# Strain along [001] under uniaxial stress needed for a target density in ScInGeSe4 (I-4m2)

Goal: find the strain along [001] under uniaxial stress at which ScInGeSe4 (I-4m2) has a density of 5.667 g/cm³, within 0.006 g/cm³. We use PBEsol calculations in GPAW. Values are available at -3, -2, -1 and 0 %. Other settings have no entries.

At 0 %, the first run gives 5.555 g/cm³. Because stretching a crystal usually lowers its density, a value that is too low calls for a move to -1 %. The run with -1 % gives 5.593 g/cm³. A linear estimate places the target at about -2.9 %. So the next run is at -3 %, which gives 5.670 g/cm³. This matches the target of 5.667 g/cm³ within the tolerance. The search stops after three runs.

Each run described above appears in the table below, in order.

```
strain (%)  density (g/cm³)
0                     5.555
-1                    5.593
-3                    5.670
```